This search looks for the biaxial strain in the (001) plane at which the in-plane stress of VCoSi (Pnma) comes to −2.1 GPa, within 0.4 GPa. Each run uses PBE in VASP 6.6.1. Only the values -1, -0.5, +0.5 and +1 % can be sampled in the calculations.

At +1 %, the first run gives 3.5 GPa. The value so far is too high. We know that more stretching needs more tensile stress. The next run therefore used −0.5 %. It gave −1.9 GPa. This value is close enough to the target. The search is complete after two runs.